**AlHgO2 (R-3m): locating the pressure that yields a chosen mean nearest-neighbour distance**

Target for this series: a mean nearest-neighbour distance of 2.1315 Å for AlHgO2 (R-3m), within 0.0020 Å, by adjusting the pressure. Calculations are done with PBEsol in Quantum ESPRESSO. Only the settings 0, 2, 4 and 8 GPa were available for the calculations.

The first run, at 0 GPa, gave 2.1423 Å.

Given that pressure usually brings the atoms closer together, a value that is too high indicates on which side the next setting should lie. Accordingly, 2 GPa was chosen and gave 2.1328 Å. The target is thus met within the tolerance, and the search concludes.